This search looks for the biaxial strain in the (0001) plane that brings the mean nearest-neighbour distance of RhRu9 (P-6m2) to 2.661 Å, to within 0.001 Å, using GFN1-xTB calculations in tblite 0.8.0. The set of permitted settings is limited to -2.4, -1.2, 0, +1.2 and +2.4 %.

At 0 %, the first run yields 2.677 Å.

The result is too high, and because stretching a crystal usually moves its atoms apart, the search moves to −1.2 %. This run gives 2.672 Å.

The direction was right, the step too small. Continuing to −2.4 % gives 2.661 Å.

The target of 2.661 Å is met within the tolerance after three runs.